### AlInAs2 (R3m): finding the biaxial strain in the (0001) plane that gives the wanted density

This search looks for the biaxial strain in the (0001) plane giving AlInAs2 (R3m) a density of 4.61 g/cm³, with a tolerance of 0.02 g/cm³. Each run is a PBEsol calculation in VASP. The set-up allows -2.4, -1.2, 0, +1.2 and +2.4 % only, so any answer has to come from one of these.

A first calculation at +1.2 % comes out at 4.68 g/cm³. Because stretching a crystal usually lowers its density, and the current value is too high, +2.4 % is the setting to try next. It gives 4.60 g/cm³. This meets the target of 4.61 g/cm³ to within the tolerance, and the search ends.